### Lattice parameter c of IrO2 (rutile) as a function of pressure

This section determines the pressure at which the lattice parameter c of IrO2 (rutile) reaches 3.155 Å, within 0.001 Å, using PBEsol calculations in VASP. Runs can be carried out at 0, 3, 6, 9 and 12 GPa, and at no other setting.

The search begins at 0 GPa, where the result is 3.165 Å. Physical reasoning fixes the next step. The present value is too high, and pressure usually shortens the lattice parameters, so the search continues with 3 GPa, giving 3.159 Å. Following a straight line through the two latest results leads to about 5.0 GPa. The nearest setting, 6 GPa, produces 3.155 Å. This value lies within the tolerance of the target, so the search stops here.